# Co3InN (Pm-3m): adjusting strain along [111] under uniaxial stress to reach a given volume per atom

At what strain along [111] under uniaxial stress does the volume per atom of Co3InN (Pm-3m) reach 11.48 Å³, within 0.01 Å³? We answer this with PBE calculations in SIESTA. We can carry out calculations at -2, -1, 0, +1 and +2 %, and at no other settings.

At +2 % the result is 11.53 Å³. At this stage the value is too high. Given that stretching a crystal usually gives it more volume, the next setting is 0 %, at 11.44 Å³. Linearly, the target should lie near +0.9 %. The closest setting available is +1 %, and it gives 11.49 Å³. Close enough to 11.48 Å³, so the search is complete.

Every run mentioned above appears in the table that follows, listed in order of calculation.

| strain (%) | volume per atom (Å³) |
|---|---|
| 2 | 11.53 |
| 0 | 11.44 |
| 1 | 11.49 |